# Dependence of the maximum zone-centre phonon frequency without LO shift of Sc2SiGeO7 (Cm) on pressure

The aim was to find the pressure that brings the maximum zone-centre phonon frequency without LO shift of Sc2SiGeO7 (Cm) to 1072.48 cm⁻¹, within 2.00 cm⁻¹. The calculations used PBE in VASP. Runs can be performed at 0, 4, 8 and 12 GPa, and at no other setting.

The starting point was 12 GPa, which gave 1090.28 cm⁻¹. Starting at the limit of the range, the first run gave too high a value. The remaining settings all lie on one side of it. Of these, 8 GPa comes next. Its run gives 1083.82 cm⁻¹. From the last two runs, a linear estimate puts the target at about 1.0 GPa. The run at the nearest setting, 0 GPa, yielded 1052.70 cm⁻¹. Drawing a straight line through the last two results gives about 5.1 GPa for the target. The closest setting available, 4 GPa, gave 1071.17 cm⁻¹. This meets the tolerance. In total, the search required four runs.

The following table summarizes every run in the sequence in which it was carried out.

| pressure (GPa) | max. phonon at Γ, no LO shift (cm⁻¹) |
|---|---|
| 12 | 1090.28 |
| 8 | 1083.82 |
| 0 | 1052.70 |
| 4 | 1071.17 |